### Pressure as a handle on the minimum direct gap of SrBi2O6 (P-31m)

The question here is which pressure brings the minimum direct gap of SrBi2O6 (P-31m) to 1.802 eV, with a tolerance of 0.010 eV. The runs were done with AM05 in ABINIT. All calculations start from structures relaxed with HSE06. Only the settings 0, 2.5, 5 and 7.5 GPa are available for runs.

Our first run is at 0 GPa. It yields 1.708 eV. Since the first run already used a setting at the edge of the range and gave too low a value, only one direction is left. The run with 5 GPa gives 1.822 eV. The runs at 0 GPa and 5 GPa bracket the target. A run at 2.5 GPa, between the two, gives 1.770 eV. The search stops without a setting that hits 1.802 eV within the tolerance. The results for the neighbouring settings 2.5 GPa and 5 GPa bracket the target, and 5 GPa is the closer of the two, at 1.822 eV. A linear estimate places the target at roughly 4.0 GPa.